**A search for a set ionisation energy across films that contain oxygen**

We search 8 films that contain oxygen for an ionisation energy of 8.5 eV within 0.1 eV, running r2SCAN+D3(BJ)-ATM in the unnamed plane-wave code on one candidate after another.

The table below lists the mean nearest-neighbour distance of each candidate from earlier calculations.

```
candidate	crystal structure	film	mean nearest-neighbour distance (Å)
GeO2(110)	rutile	6.3 Å	1.811
SrTa2O6(11-20)	P-31m	5.3 Å	1.942
LaBiO4(001)	C2/c	4.1 Å	2.146
GaCuO2(10-10)	P6_3/mmc	13.1 Å	1.872
BSbO4(110)	I4_1/amd	8.9 Å	1.584
SrCa4O5(010)	C2/m	5.1 Å	2.313
Ga2O3(010)	Pbcn	7.5 Å	1.895
Li2TaNbO6(11-20)	R-3	5.2 Å	1.862
```

Among films that contain oxygen, those with a larger mean nearest-neighbour distance mostly have a lower ionisation energy, according to earlier results. We use this to choose the next candidate.

Starting with GaCuO2(10-10), we obtain 5.0 eV. That is too low, so the next candidate has a smaller mean nearest-neighbour distance: BSbO4(110), at 1.584 Å. It gives 8.5 eV. This crystal meets the target of 8.5 eV, so the search ends after two runs.